### Value of the biaxial strain in the (100) plane for a chosen minimum direct gap in KAg2PS4 (I-42m)

At which biaxial strain in the (100) plane does the minimum direct gap of KAg2PS4 (I-42m) reach 1.801 eV, within 0.010 eV? PBEsol calculations in VASP answer this. Calculations are available only at the following settings: 0, +1, +2 and +3 %.

At 0 %, the first run yields 1.701 eV. Since the first run sat at the edge of the available settings and fell short, the next run uses +2 % from the remaining side. The result is 1.838 eV. A linear estimate from the last two runs points to about +1.5 %. The closest setting available is +1 %, which gives 1.770 eV. No available setting meets the target of 1.801 eV. The results for the neighbouring settings +1 % and +2 % bracket it, but neither lies within the tolerance. The closest is +1 %, with 1.770 eV. A straight line between the two results reaches the target at about +1.5 %.